The aim here is to find the share of P replaced by N that gives GaP (R-3m) a mean nearest-neighbour distance of 1.8027 Å, within 0.0200 Å. All runs use r2SCAN, in the unnamed plane-wave code. Values can be obtained at 0, 16.7, 66.7, 83.3 and 100 %, but not in between.

The search starts at 66.7 %. This gives 1.8447 Å. This is above the target. A second run, at 16.7 %, is needed to find the direction. It gives 2.1228 Å. This step went in the wrong direction. A run on the other side, at 83.3 %, gives 1.8009 Å. That is within the tolerance, so no further run is needed.